### Tuning the minimum direct gap of H10C15O2 (P-1) by pressure

At what pressure does the minimum direct gap of H10C15O2 (P-1) reach 2.27 eV, within 0.01 eV? Calculations with SCC-DFTB+LJ in DFTB+ 25.1 were used to find out. Be aware that the structures were not relaxed with the same method. The relaxation was done earlier with r2SCAN+D3(BJ). Bear in mind that we can only look at 0, 0.5, 1 and 2 GPa, since those are the settings for which runs can be done here.

A first calculation at 0 GPa yields 2.29 eV.

The first run sat at one end of the available settings and its value came out too high. That leaves only the settings on one side, so the next run uses 0.5 GPa, which gives 2.27 eV. This is within the tolerance of the target, so the search stops here after two runs.